For GaP (wurtzite), the thickness of a film with (11-20) faces is sought that gives a minimum direct gap of 1.80 eV to within 0.02 eV. Each setting is evaluated with RPBE+D3 in GPAW. Before these calculations, all structures had been relaxed using PBEsol. Because the runs were restricted to 3.8, 7.7, 11.5 and 15.3 Å, intermediate settings are not considered here.

For the first run, at 7.7 Å, the value obtained is 1.99 eV.

This is above the target, and a single run does not show in which direction to move, so a second run is made at 3.8 Å. It gives 2.12 eV.

The last step went the wrong way, so the next run is made on the other side, at 15.3 Å. The result is 1.81 eV.

That value is acceptable, and the search is complete.

Listed in the table that follows are all of the runs discussed above, from first to last.

| thickness (Å) | minimum direct gap (eV) |
|---|---|
| 7.7 | 1.99 |
| 3.8 | 2.12 |
| 15.3 | 1.81 |